This search looks for the biaxial strain in the (001) plane that gives IrWO5 (Amm2) an in-plane stress of 9.3 GPa, with a tolerance of 1.0 GPa. All runs use rSCAN in VASP 6.6.1. The available settings are limited to -1.6, -0.8, +0.8 and +1.6 %.

At -0.8 %, the first result is -5.0 GPa. So far the value was too low. The next setting, +1.6 %, lies on the side indicated by the fact that more stretching needs more tensile stress. Its result was 9.2 GPa. The value is close enough to the target, so no further run is needed. The search took two runs.